Searching crystals of two elements for a target mean nearest-neighbour distance

The aim is to find, among 11 crystals of two elements, one with a mean nearest-neighbour distance of 2.72 Å to within 0.02 Å. Each candidate was calculated in turn with PW91 in SIESTA. For all candidates the mean atomic mass is already available:

```
candidate    structure  mean atomic mass (u)
TiGe       zinc blende                    60
ScN          rock salt                    29
SiSn              P3m1                    73
MgO           P6_3/mmc                    20
Al3Ni2           P-3m1                    40
Y2O3             P-3m1                    45
MnZn         CsCl type                    60
VW3              Fm-3m                   151
Ge5C3            P-43m                    50
MnF2            rutile                    31
GaN           wurtzite                    42
```

The choice is guided by earlier results for crystals of two elements: in these, a higher mean atomic mass usually comes with a larger mean nearest-neighbour distance.

1. First up is MgO: its mean nearest-neighbour distance comes out at 2.05 Å.
2. Too low. A higher mean atomic mass should help, so VW3 (151 u) comes next, giving 2.72 Å.

That identifies the crystal sought, and no further candidates are needed.